This section determines the biaxial strain in the (001) plane for which Mg5ZnO6 (C2/m) has a density of 3.93 g/cm³, with a tolerance of 0.01 g/cm³. The calculations were done with VASP at the PBE level. Only the settings -1, 0, +1 and +2 % can be run.

Run 1 at 0 % gives 4.04 g/cm³. Stretching a crystal usually lowers its density, and the value so far is too high. The next run accordingly uses +1 % and yields 3.99 g/cm³. A straight line through the last two points meets the target at about +2.2 %, so the next run is at +2 %, the nearest available setting. It gives 3.93 g/cm³. This is within the tolerance, and the search ends.